The electronic permittivity of crystals that contain thallium: locating a target value

Among 9 crystals that contain thallium, one is to be found whose electronic permittivity equals 3.76 within a tolerance of 0.10. The candidates are calculated one after another, with PBEsol in the unnamed code. The band gap of each candidate is known from earlier calculations and is listed in the table below.

```
candidate     structure  band gap (eV)
AlTlF4           P4/mmm          4.147
CsTlO              C2/m          1.384
CsTl3Sn2Cl12      P-4m2          2.348
KTlO               C2/m          1.089
TlI           rock salt          1.771
TlBr          rock salt          1.834
KLi3Tl2I3Br3         Cm          2.505
Tl2ICl             Amm2          1.443
Tl2SiF6           Fm-3m          4.785
```

Among crystals that contain thallium, a larger band gap has mostly been found to go with a lower electronic permittivity. The choice of candidates is guided accordingly. The first candidate chosen is KTlO. Its electronic permittivity is calculated as 5.18. A value above the target calls for a crystal with a larger band gap. The choice falls on CsTl3Sn2Cl12 (2.348 eV), which yields 3.74. This result is within the tolerance of the target, so the search among the crystals is complete.